We now use LAMMPS and MEAM to find out at what biaxial strain in the (001) plane the density of Pd8Mo (I4/mmm) comes to 11.90 g/cm³, allowing a tolerance of 0.01 g/cm³. Each calculation has to use one of the settings listed here: -1.5, -0.75, 0, +0.75 and +1.5 %.

The first run, at 0 %, gives 11.85 g/cm³. With the value currently too low, we can use the fact that stretching a crystal usually lowers its density. This points us to -0.75 %, which gives 11.90 g/cm³. This is near enough to 11.90 g/cm³, so we stop after two runs.